Target: substitution energy of -1.3 eV (tolerance 0.1 eV). Candidates: 11 silicon-doped crystals. Method: MACE-MPA-0, MACE, one candidate per run. Values of the change in volume per atom, known from earlier calculations, are:

```
candidate   crystal structure                      defect  change in volume (%)
Al3InN4                  P3m1  Si-doped, cell of 32 atoms                 -0.48
Al3BN4                 Cmc2_1  Si-doped, cell of 64 atoms                  1.24
Al3P2N                   C222  Si-doped, cell of 24 atoms                  6.68
Ga4Sb3As                  R3m  Si-doped, cell of 32 atoms                 -0.65
B3SbAs2                  Imm2  Si-doped, cell of 30 atoms                 -0.19
AlGaO3                    R-3  Si-doped, cell of 40 atoms                 -1.23
CeOs4P12                 Im-3  Si-doped, cell of 34 atoms                  0.44
Y2PCl3                 P4/mmm  Si-doped, cell of 24 atoms                  0.88
AlGa2In3N6                 Cm  Si-doped, cell of 36 atoms                 -1.30
MgAlInO4                  R3m  Si-doped, cell of 28 atoms                  0.70
AlGaIn2N4                 I-4  Si-doped, cell of 32 atoms                 -1.13
```

Earlier results for silicon-doped crystals show that those with a larger change in volume per atom mostly have a higher substitution energy. This guides the choice of candidates.

Candidate 1: Si-doped Y2PCl3, result 2.1 eV. This is too high, so a crystal with a smaller change in volume per atom is next: Si-doped AlGaO3, with -1.23 %. It gives -1.1 eV. Above target. A candidate with a smaller change in volume per atom is taken: Si-doped AlGa2In3N6, change in volume per atom = -1.30 %, giving -1.3 eV. The crystal sought has been found, after three runs.